**The minimum direct gap of Mo2TeSe3 (P3m1) as we varied the biaxial strain in the (0001) plane**

What we set out to find was the biaxial strain in the (0001) plane that brought the minimum direct gap of Mo2TeSe3 (P3m1) to 1.08 eV within 0.01 eV, using PBE+D3(BJ) calculations in GPAW. Only the settings -1, -0.5, 0, +0.5 and +1 % are admissible for the calculations.

We started at -0.5 % and got 1.17 eV. The value was above the target, but a single point did not show the direction, so we tried -1 % next and got 1.22 eV. The linear estimate from the last two runs put the target at about +0.40 %, so we went to +0.5 %, the nearest available setting. That gave 1.06 eV. Since -0.5 % and +0.5 % bracketed the target, we ran at 0 %, in between, and got 1.11 eV. In the end no setting worked. The target of 1.08 eV lay between the results for 0 % and +0.5 %, which were neighbours, but neither result fell within the tolerance. The closer one was +0.5 %, with 1.06 eV. A straight line between the two results reached the target at about +0.30 %.